At which share of Si replaced by Ge does Si (diamond) have a longitudinal speed of sound of 6.5 km/s? A deviation of up to 0.2 km/s is accepted. The search uses WC calculations run in SIESTA. Only the settings 0, 12.5, 50 and 75 % are available for runs.

The search starts at 12.5 %. The result is 7.9 km/s.

The value is too high. A single run cannot show the direction. So a second run is made at 0 %, giving 8.6 km/s.

A linear estimate from the last two runs gives about 38 %. The closest setting available is 50 %. The run there gives 6.4 km/s.

The target of 6.5 km/s is met within the tolerance. The search stops here.